The question was at which thickness of a film with (110) faces GaP (zinc blende) would have an ionisation energy of 5.321 eV, to within 0.004 eV. Calculations with PBEsol+D3(BJ) in GPAW were used to answer it. For the geometry, structures that had previously been relaxed with PBE were used. Because runs were possible at 5.8, 7.8, 9.7 and 11.7 Å only, the search was restricted to this set of settings.

A first run was made at 9.7 Å. It gave 5.331 eV.

The value was above the target. Since one run could not show the direction, a second run was made at 7.8 Å, which gave 5.378 eV.

The change moved away from the target, so I went to the other side, to 11.7 Å. It gave 5.322 eV.

Since this lay within the tolerance, no further runs were needed, and three runs had been made in total.